Using r2SCAN in the unnamed code, we calculate the effective hole mass of 13 crystals of space group P6_3/mmc one at a time until we find one that reaches 0.478 mₑ within 0.100 mₑ.

The table below gives the band gap of every candidate, taken from earlier calculations.

| candidate | band gap (eV) |
|---|---|
| BaHfS3 | 0.48 |
| Rb3W2Cl9 | 1.39 |
| BaPdS3 | 0.32 |
| MgWN2 | 1.18 |
| RbBiTe2 | 1.33 |
| Rb3Cr2Cl9 | 2.44 |
| YAlO3 | 4.37 |
| LiTaO2 | 2.13 |
| ScTlS2 | 1.20 |
| BaPdO3 | 1.79 |
| Hf2SN2 | 1.21 |
| ScInS2 | 0.67 |
| Rb3Mo2Cl9 | 1.47 |

Among crystals of space group P6_3/mmc, a larger band gap has mostly gone together with a larger effective hole mass in earlier results. We use this trend to decide which candidate to try next. Our first choice is ScTlS2, for which we obtain 0.349 mₑ. As the last result is too low, we pick RbBiTe2, whose band gap of 1.33 eV is larger, and find 1.507 mₑ. As the last result is too high, we pick Hf2SN2, whose band gap of 1.21 eV is smaller, and find 0.450 mₑ. This crystal thus meets the target of 0.478 mₑ within the tolerance, and the search is complete after three runs.